### Finding the biaxial strain in the (100) plane that gives Ga3InSe4 (Cm) a wanted band gap

At which biaxial strain in the (100) plane does the band gap of Ga3InSe4 (Cm) reach 0.799 eV, within 0.030 eV? To answer this, calculations with rev-vdW-DF2 in VASP 6.6.1 are run at several settings. A run is possible at each of -1.6, -0.8, 0 and +0.8 %, and these are the only settings we can use.

The first run, at +0.8 %, gives 0.261 eV. The first run already used a setting at one end of the available range, and its value came out too low. Only settings on one side of it are therefore left to try, so the search moves on to 0 %, which gives 0.432 eV. Drawing a straight line through the two latest results, we expect the target near −1.72 %. We therefore run at −1.6 %, the closest setting available, and obtain 0.788 eV. That is within the tolerance around the target of 0.799 eV, which brings the search to an end.